This section looks for the pressure that brings the density of AlBN2 (Amm2) to 2.625 g/cm³ within 0.010 g/cm³. Each run is a rev-vdW-DF2 calculation in Quantum ESPRESSO. Calculations are limited to this set: 0, 1, 2 and 4 GPa.

The first run, at 0 GPa, gives 2.549 g/cm³. The result so far is too low. Since pressure raises the density, the next run uses 1 GPa, which gives 2.619 g/cm³. The result lies within the tolerance, which completes the search.